This section looks for one among 8 crystals of three elements with a band gap of 1.188 eV, within 0.200 eV. Candidates are calculated one at a time with TPSS in VASP. These calculations start from structures relaxed with r2SCAN.

The following table gives the mean atomic mass of every candidate. This property is known in advance.

```
candidate  structure  mean atomic mass (u)
SiSn2C            Cm                 69.38
Al4GaSb5        Imm2                 78.65
TiIn2Ag         P3m1                 96.34
W2S5O         I4/mmm                 68.00
ZrHfC2          Pmmn                 73.43
Ga2AsP           R3m                 61.34
Si2GeO6         C222                 24.98
H4BrN          P-43m                 16.32
```

The choice is guided by earlier results. For crystals of three elements, those with a higher mean atomic mass mostly show a smaller band gap. The first candidate is ZrHfC2. Its band gap comes out as 0.000 eV. Since this is too low, W2S5O is chosen next. Its mean atomic mass, 68.00 u, is lower. It gives 0.000 eV. This is too low. So the next candidate should have a lower mean atomic mass. It is Si2GeO6, with a mean atomic mass of 24.98 u. It gives 5.009 eV. A straight line through the last two results puts the target at a mean atomic mass of about 57.80 u. Of the candidates left, Ga2AsP comes nearest, at 61.34 u. It gives 1.146 eV. That matches the target. No further crystal needs to be checked.